## Finding the share of W replaced by Ta that gives PtW3 (Pm-3n) the density I want

The aim is to locate the share of W replaced by Ta for which the density of PtW3 (Pm-3n) comes to 18.686 g/cm³ within 0.090 g/cm³, using PBEsol in VASP 6.6.1. The calculations can only be done at 0, 16.7, 66.7, 83.3 and 100 %, not at values in between.

At 16.7 %, the first result is 19.636 g/cm³. The value is above the target. With only one run there is no way to know which direction helps, so a second calculation at 83.3 % follows and yields 18.391 g/cm³. From a straight line through the last two runs, the target should be met at around 68 %. The closest setting is 66.7 %, and it gives 18.690 g/cm³. That meets the target within the tolerance, so we can stop here.